The aim here is to find the biaxial strain in the (001) plane at which the band gap of Ge2SiN4 (Imma) reaches 3.382 eV, within 0.006 eV. The calculations use HSE06@PBE in GPAW. The calculations start from structures that had already been relaxed with PBE. Only the settings -3, -2, -1 and 0 % were available for the calculations.

The first run, at 0 %, gives 3.455 eV. Our first run used the outermost setting there is, and the value it gave is too high. That leaves just one side to explore, so we move on to -1 %, which yields 3.422 eV. Going by a straight line through the last two runs, the target lies at about -2.2 %. So the next run is at -2 %, the nearest possible setting, which gives 3.384 eV. That is close enough to the target of 3.382 eV, and the search stops after three runs.